# Locating a wanted Grüneisen parameter among crystals that contain tellurium

Among 9 crystals that contain tellurium, the aim is to find a crystal with a Grüneisen parameter of 1.414, within 0.060. The calculations use LDA in VASP 6.6.1 and treat one candidate at a time.

Earlier calculations provide the Debye temperature for every candidate, as listed in the table.

```
candidate,structure,elastic Debye temperature (K)
SrTe,rock salt,216.76
SnTe,rock salt,232.75
CaTe,rock salt,259.28
CdTe,zinc blende,164.79
MgZnTe2,P-4m2,201.29
Li2Te,antifluorite,277.32
ZnCdTe2,P-4m2,192.14
ZnTe,zinc blende,233.58
Pb4TeSe3,Pm-3m,204.87
```

Since earlier results for crystals that contain tellurium show a higher Debye temperature mostly going with a larger Grüneisen parameter, the Debye temperature is used to guide the choice.

The first result is that of ZnCdTe2: 0.712.

The result is too low. Turning to a higher Debye temperature, the next candidate is SnTe (232.75 K), which gives 1.980.

The last two results, joined by a straight line, point to a Debye temperature of about 214.62 K. Running SrTe (216.76 K), the nearest remaining, gives 1.443.

SrTe meets the target with 1.443, after three runs.